Finding the biaxial strain in the (001) plane at which BaFe2PbO6 (P4/mmm) reaches a target maximum atomic spin moment

The aim of this search is to find the biaxial strain in the (001) plane at which the maximum atomic spin moment of BaFe2PbO6 (P4/mmm) reaches 2.73 μB, within 0.01 μB. Each setting is checked by a calculation with PBEsol in GPAW. No runs can be made between the listed settings, which are -2.4, -1.6, -0.8 and 0 %.

Starting at 0 %, the workflow obtains 2.89 μB. With the starting setting at the edge of what is available and its result above the target, the search can only proceed in one direction. It moves to -1.6 %, where the calculation returns 2.81 μB. Continuing in the same direction, which proved correct but insufficient, the run at -2.4 % yields 2.73 μB. With this, the target of 2.73 μB is met within the tolerance, and no further runs are needed.